**Reaching a target lattice parameter a in GaN (zinc blende) by varying the share of N replaced by P**

To find the share of N replaced by P at which GaN (zinc blende) has a lattice parameter a of 5.5084 Å, within 0.0500 Å, a series of optB88-vdW calculations was run in CP2K. Only the settings 0, 25, 50, 75 and 100 % were available for the runs.

We start at 25 %, where the calculation yields 4.8165 Å.

The first value lies below the target, but with only one point the direction is unclear. A second run at 0 % gives 4.5648 Å.

A straight line through the last two runs reaches the target at about 94 %. The nearest available setting is 100 %, which gives 5.5199 Å.

The value is close enough to the target, and the search ends after three runs.